**Change in volume per atom of SrO (CsCl type) as a function of pressure, and where it meets the target**

We want to know at which pressure the change in volume per atom of SrO (CsCl type) comes to -4.93 %, give or take 0.50 %. The calculations were done with rigid-ion Morse in LAMMPS. Keep in mind that we can run it at 5, 10, 15 and 20 GPa, and at no other setting.

The first run, at 20 GPa, gave -14.01 %. Next comes 10 GPa, with a result of -8.49 %. The reason for this choice is that the first run, at an end of the available settings, gave a value that was too low, which leaves only one side open.

Going by a straight line through the last two points, the target should be reached near 3.6 GPa. The nearest available setting, 5 GPa, gave -4.80 %. This result is close enough to -4.93 %, so no further runs are needed. The search took three runs in total.